The defect formation energy across point defects in crystals that contain niobium: a search for one value

Which of 11 point defects in crystals that contain niobium has a defect formation energy of 1.4 eV, within 0.1 eV? We calculate the defect formation energy with r2SCAN in the unnamed code, one candidate at a time.

The table lists the maximum shift of a host atom of every candidate, taken from earlier calculations.

```json
[
  {"candidate": "Nb2WCN2", "crystal structure": "P3m1", "defect": "C vacancy, cell of 23 atoms", "max. shift of a host atom (Å)": 0.02},
  {"candidate": "Ba2LaNbO6", "crystal structure": "C2/m", "defect": "La vacancy, cell of 39 atoms", "max. shift of a host atom (Å)": 0.41},
  {"candidate": "Ta2NbC3", "crystal structure": "P-3m1", "defect": "Nb vacancy, cell of 23 atoms", "max. shift of a host atom (Å)": 0.12},
  {"candidate": "HfTa2NbC4", "crystal structure": "C2/m", "defect": "C vacancy (next to 1 Hf, 2 Nb and 3 Ta), cell of 31 atoms", "max. shift of a host atom (Å)": 0.12},
  {"candidate": "NbIr2BiS8", "crystal structure": "–", "defect": "Ir vacancy (site 2 of 2), sheet, cell of 35 atoms", "max. shift of a host atom (Å)": 0.60},
  {"candidate": "Nb8As3P5", "crystal structure": "Cm", "defect": "As interstitial, cell of 33 atoms", "max. shift of a host atom (Å)": 1.93},
  {"candidate": "Nb5W2", "crystal structure": "I4/mmm", "defect": "Nb vacancy (site 2 of 3), cell of 34 atoms", "max. shift of a host atom (Å)": 0.09},
  {"candidate": "Nb2GaC", "crystal structure": "P6_3/mmc", "defect": "Ga-on-Nb antisite, cell of 32 atoms", "max. shift of a host atom (Å)": 0.06},
  {"candidate": "Nb4P3C", "crystal structure": "P3m1", "defect": "Nb vacancy (site 6 of 8), cell of 47 atoms", "max. shift of a host atom (Å)": 0.22},
  {"candidate": "ZrNb3B8", "crystal structure": "P6/mmm", "defect": "B vacancy (site 1 of 2), cell of 23 atoms", "max. shift of a host atom (Å)": 0.04},
  {"candidate": "ZrTa2Nb3N6", "crystal structure": "Cm", "defect": "N vacancy (next to 5 Nb and 1 Zr), cell of 35 atoms", "max. shift of a host atom (Å)": 0.05}
]
```

The choice follows a trend seen in earlier results for point defects in crystals that contain niobium. Those with a larger maximum shift of a host atom mostly have a higher defect formation energy.

First we calculate the As interstitial in Nb8As3P5, which gives a defect formation energy of 4.4 eV. The value is too high. Next comes the Ir vacancy in NbIr2BiS8, whose maximum shift of a host atom of 0.60 Å is smaller, and it gives 4.1 eV. That is too high, so we turn to a crystal with a smaller maximum shift of a host atom: the C vacancy in HfTa2NbC4, with 0.12 Å. It gives 0.8 eV. Linear estimate: a maximum shift of a host atom of about 0.21 Å. Among the remaining crystals, the Nb vacancy in Nb4P3C (0.22 Å) comes nearest, and its result is 1.4 eV. This crystal meets the requirement, and we end the search.